Among 8 crystals of three elements, we look for one whose minimum direct gap comes to 1.69 eV within 0.09 eV, calculating the minimum direct gap with HSEsol in VASP 6.6.1 for one candidate after another.

The mean nearest-neighbour distance of each candidate is already known from earlier calculations and is listed in the following table.

| candidate | structure | mean nearest-neighbour distance (Å) |
|---|---|---|
| TiNiGe | half-Heusler | 2.4059 |
| GaCuSe2 | I-42d | 2.4013 |
| CsNa2Sb | Heusler | 3.4534 |
| YGaO3 | R3c | 1.9863 |
| CsNa2As | Heusler | 3.3058 |
| CsNa2Bi | Heusler | 3.5095 |
| CsNa2P | Heusler | 3.2449 |
| CaMg3Se4 | Cm | 2.5806 |

Earlier results for crystals of three elements show that those with a larger mean nearest-neighbour distance mostly have a smaller minimum direct gap. This guides the choice among the candidates. We begin with CsNa2Bi, for which the calculation gives 0.60 eV. As the last result is too low, we move to CsNa2P, whose mean nearest-neighbour distance is smaller at 3.2449 Å, and obtain 1.69 eV. That agrees with 1.69 eV within the tolerance, so this crystal is the one we were looking for.